The task here is to find the biaxial strain in the (111) plane at which the minimum direct gap of SiGe5N8 (F-43m) comes to 1.172 eV, within 0.030 eV. We answer it by calculation with LDA in SIESTA 5.4.2. All crystal structures were first relaxed with a different method, namely PBE, and then used in these calculations. Only a discrete set of settings can be examined here, namely 0, +1, +2 and +3 %.

The first run, at 0 %, gives 1.688 eV. A value that is too high at the very edge of the range leaves only one side to search. Of the settings on that side, +2 % comes next. It gives 1.396 eV. The last two runs, joined by a straight line, point to roughly +3.5 %. At +3 %, the nearest available setting, the result is 1.188 eV. With this result inside the tolerance, the search is complete. It took three runs.